The task: among 13 sheets that contain bismuth, find one with an ionisation energy of 5.15 eV, give or take 0.06 eV. Each candidate is calculated separately with LDA, using SIESTA.

For each candidate, the band gap is known from earlier calculations and is shown in the table.

| candidate | form | band gap (eV) |
|---|---|---|
| BiSbI6 | single layer | 2.260 |
| Ge2Bi2Se5 | single layer | 0.692 |
| Bi4Te3Se3 | single layer | 0.906 |
| Bi2Te2Se | 3 layers | 0.374 |
| ScBiS3 | single layer | 1.940 |
| PbBi2Te4 | 2 layers | 0.566 |
| Bi2Se3 | single layer | 0.872 |
| Bi2TeSe2 | parallel, Se over Te | 0.637 |
| MnBi2Te4 | single layer | 0.497 |
| GeSnBi4Te8 | 2 layers | 0.512 |
| BaBi2Te4 | single layer | 1.160 |
| Bi2Te3 | 2 layers | 0.544 |
| LiBiCl4 | single layer | 2.718 |

Earlier results for sheets that contain bismuth show that those with a larger band gap mostly have a higher ionisation energy. We use this to guide the choice.

First up is GeSnBi4Te8, with a result of 5.06 eV. Since the result is too low, Bi2TeSe2 comes next. Its band gap of 0.637 eV is larger. The calculation gives 5.73 eV. Too high a result points to a smaller band gap, and Bi2Te3, at 0.544 eV, is calculated next, yielding 5.17 eV. The result is close enough, so the search can stop here with this crystal.